## Search over biaxial strain in the (0001) plane for a set band gap of Hf3SnO8 (P3m1)

At what biaxial strain in the (0001) plane does the band gap of Hf3SnO8 (P3m1) reach 4.061 eV, within 0.008 eV? To be settled by PBE calculations in GPAW. Geometries: taken from a prior relaxation with LDA. Only -0.8, 0, +0.8 and +1.6 % can be run, and nothing else is available.

Run 1, at +1.6 %, gives 3.954 eV. A value below the target at the end of the range leaves only one direction open. The run with +0.8 % comes next and gives 4.021 eV. Drawing a straight line through the last two points puts the target near +0.32 %. The closest setting on offer is 0 %. Result: 4.067 eV. Inside the tolerance, so search finished. Total: three runs.